# Finding the biaxial strain in the (001) plane that gives Al8CuRuMo2 (Pmm2) a chosen mean nearest-neighbour distance

The question here is at which biaxial strain in the (001) plane the mean nearest-neighbour distance of Al8CuRuMo2 (Pmm2) reaches 2.5460 Å, to within 0.0020 Å. We answer it with PBEsol calculations in VASP. The available settings are -2, -1, 0, +1 and +2 %. Any answer therefore has to be one of these values.

The first run, at 0 %, gives 2.5596 Å.

The result so far is too high. Since stretching a crystal usually moves its atoms apart, the next setting should lie on the side that corrects this, so we ran -1 %, which gave 2.5473 Å.

At -1 % we get 2.5473 Å, close enough to 2.5460 Å, so the search ends after two runs.